## CdHgPBr (Pmm2): mean nearest-neighbour distance controlled by strain along [010] under uniaxial stress

Target: a mean nearest-neighbour distance of 2.538 Å ± 0.001 Å for CdHgPBr (Pmm2). Setting varied: strain along [010] under uniaxial stress. Method: PBEsol, run in VASP 6.6.1. Runs are possible only at the following settings: 0, +0.5, +1 and +1.5 %.

At 0 % the first run gives 2.532 Å. So far the value is too low, and stretching a crystal usually moves its atoms apart. Hence the next run uses +1 %. Result: 2.539 Å. That is within the tolerance. The search stops here, after two runs. Interpolation between the runs puts exactly 2.538 Å at about +0.857 %.